The aim is to find the biaxial strain in the (010) plane at which In2SiGeO7 (Cm) has a minimum direct gap of 2.563 eV, to within 0.020 eV. Calculations were performed with PBEsol using VASP. The search is restricted to the computed settings, namely -2, -1, 0, +1 and +2 %.

The first run, at -2 %, gives 2.650 eV. The search began at the end of the range of settings. That result exceeded the target, which leaves settings in only one direction. Accordingly, 0 % followed, with a result of 2.496 eV. A straight line through the last two runs reaches the target at about -0.9 %. The nearest available setting is -1 %, which gives 2.574 eV. The result is close enough to 2.563 eV, so no further runs are needed. The search took three runs.